At which strain along [1-100] under uniaxial stress does the volume per atom of VSnSe2S2 (P3m1) reach 20.97 Å³, within 0.02 Å³? We answer this with PBE+D3(BJ) calculations in GPAW 26.7.0. Our setup supports runs at -4.5, -3, -1.5 and 0 % only.

At 0 %, the first calculation yields 21.07 Å³.

The value so far is too high. Since stretching a crystal usually gives it more volume, the search moves to −1.5 %, which gives 20.96 Å³.

That is within the tolerance, which ends the search after two runs.

Interpolating between the runs puts exactly 20.97 Å³ at about −1.36 %.